## A wanted strain normal to the plane for HfTiTaN3 (P-3m1) by adjusting the biaxial strain in the (0001) plane

Calculations with CHGNet 0.3.0 in the chgnet package are used to find the biaxial strain in the (0001) plane at which the strain normal to the plane of HfTiTaN3 (P-3m1) equals 1.140 % within 0.200 %. Runs are restricted to -1.5, -0.75, +0.75 and +1.5 %, and the search is confined to these settings.

At +1.5 %, the first calculation gives -2.052 %. It is known that a crystal that is stretched in a plane usually gets thinner across it. Because the current value is too low, the next run used +0.75 % and obtained -0.996 %. Drawing a straight line through the last two results puts the target near -0.77 %. The run at -0.75 %, the nearest setting, gives 1.163 %. That result is within the tolerance, and the search stops after three runs.